# Pd2Pt2Si3Ge (Pm): uniaxial stress as controlled by strain along [001] under uniaxial stress

Using PBEsol in VASP 6.6.1, the strain along [001] under uniaxial stress was adjusted from run to run to bring the uniaxial stress of Pd2Pt2Si3Ge (Pm) to -2.07 GPa, within 0.50 GPa. The available settings are limited to -3, -1.5, +1.5 and +3 %.

At +3 %, the starting point, the result is 4.65 GPa.

The current value is too high, and more stretching needs more tensile stress. The search therefore continued with -1.5 %, which produced -2.39 GPa.

As this is close enough to the target of -2.07 GPa, no further runs were needed.